We want the pressure that brings the minimum direct gap of Li2O (antifluorite) to 9.837 eV. A deviation of up to 0.050 eV is accepted. The runs use GLLB-SC, in GPAW 26.7.0. The geometries come from an earlier relaxation with r2SCAN. Bear in mind that the runs are limited to 0, 4, 8, 12 and 16 GPa.

We start at 12 GPa. The result is 10.082 eV. That is too high. A second point is needed to see the trend. At 16 GPa the value is 10.310 eV.

A straight line through the last two runs reaches the target at about 7.7 GPa. The nearest setting available is 8 GPa. It gives 9.841 eV. The result falls within the tolerance. No further runs are needed.